# The pressure needed for a chosen density in WMoS4 (P-6m2)

Target: a density of 6.58 g/cm³ for WMoS4 (P-6m2), with a tolerance of 0.01 g/cm³. We vary the pressure and calculate each case with PBE+D3(BJ) in GPAW 26.7.0. Only 0, 0.5, 1 and 1.5 GPa are possible settings for a run here.

The first run, at 0 GPa, gives 6.52 g/cm³.

The value so far is too low. Since pressure raises the density, the next setting to try is 0.5 GPa, and it gives 6.58 g/cm³.

That lands within the tolerance around the target 6.58 g/cm³, and we stop.